Which of 8 crystals that contain iodine has a maximum zone-centre phonon frequency without LO shift of 262.12 cm⁻¹, within 30.00 cm⁻¹? We calculate the maximum zone-centre phonon frequency without LO shift with r2SCAN in the unnamed plane-wave code, one candidate at a time. For each candidate we already have the mean nearest-neighbour distance from previous calculations:

| candidate | structure | mean nearest-neighbour distance (Å) |
|---|---|---|
| KBi4IO6 | P6/mmm | 2.35 |
| AlI3O9 | P6_3 | 1.82 |
| KAs4IO6 | P6/mmm | 2.07 |
| Tl2ICl | P4/mmm | 3.40 |
| FePI | Pmn2_1 | 2.38 |
| KAl4IO6 | P6/mmm | 2.00 |
| LaSc2S4I | P4/mmm | 2.61 |
| Cs2IBr | R-3m | 3.73 |

In earlier results for crystals that contain iodine, the mean nearest-neighbour distance and the maximum zone-centre phonon frequency without LO shift mostly move in opposite directions, so a larger mean nearest-neighbour distance points to a lower maximum zone-centre phonon frequency without LO shift. This guides the choice.

1. The search starts with Tl2ICl, which gives 70.34 cm⁻¹.
2. That is too low. Moving to a smaller mean nearest-neighbour distance, we take FePI, whose mean nearest-neighbour distance is 2.38 Å. Its result is 388.94 cm⁻¹.
3. The linear estimate from the last two results is a mean nearest-neighbour distance of about 2.79 Å. The closest remaining candidate is LaSc2S4I, with 2.61 Å, and it yields 308.24 cm⁻¹.

After three runs, the search ends without a match. From the results so far and the rule that guided the search, the crystal we are looking for should have a mean nearest-neighbour distance between 2.61 Å and 3.40 Å. However, none of the untried candidates falls in that range. The closest result was that of LaSc2S4I, at 308.24 cm⁻¹.